This problem asks for the share of Si replaced by Pb that brings the mean nearest-neighbour distance of Si3Ge4Sn (Amm2) to 2.711 Å, within 0.010 Å. Each run is a PET-MAD-S 1.6 calculation in UPET 0.3.1. Runs are possible at 0, 33.3, 66.7 and 100 %, and at no intermediate or other setting.

The initial calculation at 0 % yields 2.429 Å. The first run, at the extreme setting, gave a value that was too low, which leaves only one direction open. The run at 33.3 % comes next and yields 2.477 Å. The result moved toward the target without reaching it, so 66.7 %, further on, is tried next. The result is 2.563 Å.

The direction was correct but the step was insufficient. At 100 %, further along, the result is 2.713 Å. This result is acceptable within the tolerance, which ends the search. If interpolated between the runs, the setting for exactly 2.711 Å is about 99.6 %.

The runs described above are listed in the table below, in the order in which they were carried out.

| share replaced (%) | mean nearest-neighbour distance (Å) |
|---|---|
| 0 | 2.429 |
| 33.3 | 2.477 |
| 66.7 | 2.563 |
| 100 | 2.713 |